**Search over share of Si replaced by Sn for a target volume per atom of SiGe (wurtzite)**

At which share of Si replaced by Sn does the volume per atom of SiGe (wurtzite) come to 23.22 Å³, within 0.40 Å³? I used r2SCAN calculations in the unnamed plane-wave code to find out. The answer has to come from runs at 0, 33.3, 66.7, 83.3 and 100 %, as I cannot run at any other setting.

I started at 83.3 %, which gives 27.32 Å³. That is too high, and one run does not show which way to go, so I made a second run at 66.7 %. It gives 25.90 Å³. A straight line through the last two runs reaches the target at about 35 %. The nearest setting available is 33.3 %, which gives 23.43 Å³. That result lies close enough to the target of 23.22 Å³, and the search stops after three runs.